Finding a chosen maximum zone-centre phonon frequency without LO shift among crystals that contain calcium

Which of these 11 crystals that contain calcium has a maximum zone-centre phonon frequency without LO shift of 178.23 cm⁻¹, within 20.00 cm⁻¹? The maximum zone-centre phonon frequency without LO shift is calculated with PBE in GPAW, one candidate at a time. For each candidate, the bulk modulus is known from earlier calculations:

| candidate | bulk modulus (GPa) |
|---|---|
| BaCaHf2O6 (Pmm2) | 144 |
| CaY2Se4 (spinel) | 48 |
| SrCaSn2O6 (Fm-3m) | 148 |
| BaCaZr2O6 (Pmm2) | 127 |
| Sr2CaO3 (P-3m1) | 90 |
| Ca3Ag3AsP2 (P-6) | 65 |
| CaY (CsCl type) | 28 |
| CaCdSeS (Pmm2) | 42 |
| CaGa2GeTe (P6_3mc) | 39 |
| K2Ca2AsP (P4mm) | 23 |
| BaCa2F6 (Immm) | 67 |

For crystals that contain calcium, earlier results point to a simple pattern: the bulk modulus and the maximum zone-centre phonon frequency without LO shift tend to rise together. A higher bulk modulus mostly means a higher maximum zone-centre phonon frequency without LO shift, and the choice follows from that.

First up is BaCaHf2O6, with a result of 753.80 cm⁻¹.

That is above the target. Next comes CaY, with a lower bulk modulus of 28 GPa, and it gives 173.99 cm⁻¹.

That is close enough to 178.23 cm⁻¹, which makes this the crystal the search was after.